Using biaxial strain in the (100) plane to adjust the volume per atom of NbRu3O8 (Cmmm)

The goal is a volume per atom of 10.876 Å³ for NbRu3O8 (Cmmm), with a tolerance of 0.030 Å³. We vary the biaxial strain in the (100) plane and calculate each case with SevenNet-l3i5 in SevenNet. Only a fixed set of settings can be run: -2, -1, 0, +1 and +2 %.

The search begins at 0 %, and this run gives 11.187 Å³.

Here the result is too high. Since stretching a crystal usually gives it more volume, we can tell where to look rather than guess. The next run uses -2 %, and it yields 10.895 Å³. The run at -2 % gives 10.895 Å³, which is close enough to 10.876 Å³. The search ends after two runs.